The target is an elastic constant C12 of 21.6 GPa, with a tolerance of 0.8 GPa, among 10 crystals of space group R-3m. Each candidate is calculated separately with rev-vdW-DF2 in VASP.

The formation energy of each candidate is already known from earlier calculations:

```
candidate	formation energy (eV/atom)
La2GeCl2	-1.8136
P2Te2Se	0.0899
CaCl2	-2.5881
SnPbI4	-0.8819
MgCl2	-2.0668
Sb4Se3	-0.1933
CoCl2	-0.6836
As4Se3	-0.0858
FeCl2	-0.8427
La2GeBr2	-1.6827
```

Among crystals of space group R-3m, a higher formation energy has mostly gone with a higher elastic constant C12 in earlier results, so the next candidate is chosen accordingly.

Starting with MgCl2, the calculated elastic constant C12 is 18.6 GPa.

The last result lies below the target. Going to a higher formation energy, the choice is La2GeCl2 with -1.8136 eV/atom, giving 22.2 GPa.

That matches the target within the tolerance, so the search stops with this crystal.